We search for the thickness of a film with (001) faces that brings the mean nearest-neighbour distance of NbGe2 (I4/mmm) to 2.6069 Å within 0.0040 Å, using PBEsol in VASP. We can run calculations only at 4.2, 8.5, 12.7 and 17 Å.

We start at 12.7 Å and obtain 2.6676 Å. With the value too high and only one run done, we test 8.5 Å to find the direction. It returns 2.6323 Å. That moves toward the target but falls short, so we continue to 4.2 Å and get 2.6090 Å. The result lies within the tolerance, which ends the search after three runs.